We look for a minimum optical phonon frequency of 79.08 cm⁻¹, within 3.00 cm⁻¹, among 12 crystals of space group P3m1. Each candidate is calculated separately. The method is PET-OMAD-S, the program UPET. For each candidate, earlier calculations provide the bulk modulus. The following table collects them.

| candidate | bulk modulus (GPa) |
|---|---|
| Al5GaAs2N4 | 122.4 |
| ZnBeS2 | 84.5 |
| CdHgSeS | 53.5 |
| GeSn2Se2S | 43.2 |
| MgHgS2 | 56.9 |
| Ga6PN5 | 152.2 |
| TaWMoN3 | 336.2 |
| Mg3Zn3Se5S | 53.7 |
| Bi8Se3S | 45.9 |
| Si3Ge3SnC | 84.8 |
| TaNb5CN5 | 285.9 |
| AlB5Sb6 | 86.7 |

Earlier results hold a useful hint for crystals of space group P3m1. Those with a higher bulk modulus tend to have a higher minimum optical phonon frequency. So the bulk modulus guides the search. We start with Bi8Se3S. The result is 20.50 cm⁻¹. The value is below the target. Next comes TaNb5CN5, whose bulk modulus is higher at 285.9 GPa. The result is 80.24 cm⁻¹. With this crystal the search is complete.